At which biaxial strain in the (0001) plane does the density of MoSeS (P6_3mc) reach 6.33 g/cm³, within 0.01 g/cm³? To answer this, we ran LDA calculations in SIESTA. The available runs cover 0, +0.75, +1.5 and +2.25 %, and nothing in between or beyond.

Starting at +2.25 %, we get 6.11 g/cm³. So far the result is too low. We know that stretching a crystal usually lowers its density, so the search moves to +0.75 %. That run gives 6.26 g/cm³. The last two points, joined by a straight line, hit the target at about +0.05 %. At 0 %, the nearest setting on offer, the result is 6.33 g/cm³. This lands within the tolerance around the target of 6.33 g/cm³, so no further runs are needed.